Lattice parameter c of BaHfTi2O6 (P4/mmm) as a function of pressure

The question is which pressure brings the lattice parameter c of BaHfTi2O6 (P4/mmm) to 7.6842 Å, within 0.0090 Å. It is answered by MACE-MPA-0 calculations carried out with MACE. Runs are available at 0, 4, 8 and 16 GPa and at no intermediate or further settings.

A first run at 0 GPa results in 7.7578 Å. It is known that pressure usually shortens the lattice parameters. With the current value too high, this points to 8 GPa as the next setting. The run gave 7.6631 Å. The results at 0 GPa and 8 GPa enclose the target. A run at 4 GPa, which lies between these settings, gives 7.7070 Å. Since 4 GPa and 8 GPa are neighbours and their results bracket 7.6842 Å without either falling within the tolerance, no setting satisfies the search. The nearest result, 7.6631 Å, belongs to 8 GPa. By linear interpolation the target would be reached at about 6.1 GPa.